Which of 15 crystals of space group P-3c1 has a band gap on the k-point mesh of 1.09 eV, within 0.10 eV? We calculate the band gap on the k-point mesh one candidate at a time with PBE+U in VASP. Gaps under 0.1 eV are given as zero.

For each candidate, the formation energy is already known from earlier calculations:

```
candidate	formation energy (eV/atom)
BaFe2Ge2O8	-2.188
Ta2V2Ni2O9	-2.485
Nb2Mn2Zn2O9	-2.444
Li2Ta2Co2O9	-2.418
Zn2Fe2Ir2O9	-1.406
Ta2Mn2Ni2O9	-2.441
CaV2Si2O8	-2.977
Fe2Co2Ru2O9	-1.433
Nb2Co2Ni2O9	-2.103
Nb2Fe2Cu2O9	-2.017
Mn2Ni2Ir2O9	-1.381
Mg4V2O9	-2.765
V2Co4O9	-1.784
Ta2Mn2Zn2O9	-2.583
Ta2Ni4O9	-2.232
```

Earlier results for crystals of space group P-3c1 show that those with a higher formation energy mostly have a smaller band gap on the k-point mesh, which guides our choice among them.

Starting with Nb2Co2Ni2O9, we obtain a band gap on the k-point mesh of 2.39 eV. To bring the value down, the search moves to a higher formation energy and takes Fe2Co2Ru2O9 (-1.433 eV/atom), which gives 0.00 eV. By a linear estimate the target lies at a formation energy of about -1.739 eV/atom. V2Co4O9 (-1.784 eV/atom) is the nearest candidate left and gives 1.14 eV. This is the crystal we were after, which completes the search.